This section searches 12 crystals with the spinel structure that contain oxygen for a crystal with a lattice parameter a of 8.5692 Å, to within 0.0200 Å. Each candidate in turn is calculated in UPET with PET-OMat-S. Already available for all candidates is the mean atomic mass, listed in the following table.

| candidate | mean atomic mass (u) |
|---|---|
| AlNi2O4 | 29.8 |
| ZnCu2O4 | 36.6 |
| MnGa2O4 | 36.9 |
| Fe2CoO4 | 33.5 |
| FeAl2O4 | 24.8 |
| MnAl2O4 | 24.7 |
| Ag2WO4 | 66.2 |
| CuRh2O4 | 47.6 |
| MgRh2O4 | 42.0 |
| Pd2SiO4 | 43.6 |
| MnNi2O4 | 33.8 |
| Ga2CuO4 | 38.1 |

Earlier results for crystals with the spinel structure that contain oxygen show that those with a higher mean atomic mass mostly have a larger lattice parameter a. This trend guides the choice of candidates. Calculated first, MnAl2O4 has a lattice parameter a of 8.3026 Å. With the last value too low, Fe2CoO4 is taken next, as its mean atomic mass (33.5 u) is higher. The calculation yields 8.5568 Å. Here the target of 8.5692 Å is met, and the crystal in question has been found after two runs.